### Searching over biaxial strain in its plane for a target maximum zone-centre phonon frequency without LO shift in C (single layer)

The aim here is to find the biaxial strain in its plane that gives C (single layer) a maximum zone-centre phonon frequency without LO shift of 1674.84 cm⁻¹, within 20.00 cm⁻¹. I ran the calculations with AIREBO in LAMMPS. Runs can be done at -1.2, 0, +1.2 and +2.4 % and at no other setting.

I began with a run at -1.2 % and got 1874.97 cm⁻¹.
My first run used a setting at one end of the available range, and its value was already too high. That left only the settings on one side, so I ran +1.2 % next, which gave 1662.04 cm⁻¹.
Since this lies within the tolerance, no further runs were needed. The search took two runs in total.
By interpolating between the runs, I place the exact target of 1674.84 cm⁻¹ at about +1.06 %.